Search among 12 crystals of three elements for a minimum direct gap of 1.208 eV (tolerance 0.100 eV). Each candidate run separately, PBE in GPAW. Crystal structures were relaxed with PBEsol before these calculations. Listed below: candidates and mean atomic mass (known beforehand).

```
candidate,structure,mean atomic mass (u)
CaMg2Bi2,P-3m1,101
La2Ti2O7,Cmc2_1,44
SrMg2Bi2,P-3m1,111
SrSnO2,P2_1/m,60
KPt2S3,R-3m,88
CaZnO2,P3m1,34
GaAlN2,R-3m,31
Hf3Ge3N8,Pm,62
HfTiS4,P-4m2,59
BeWO4,F-43m,43
In6WO12,R-3,56
Si5GeN8,I-4,23
```

Earlier results for crystals of three elements show that a higher mean atomic mass mostly goes with a smaller minimum direct gap. This guides the choice of candidates here.

The first candidate, Si5GeN8, gives 3.866 eV.

Above target. The next candidate, KPt2S3, has a higher mean atomic mass of 88 u and returns 1.237 eV.

That meets the target of 1.208 eV, so this crystal is the one looked for. Stopped after two runs.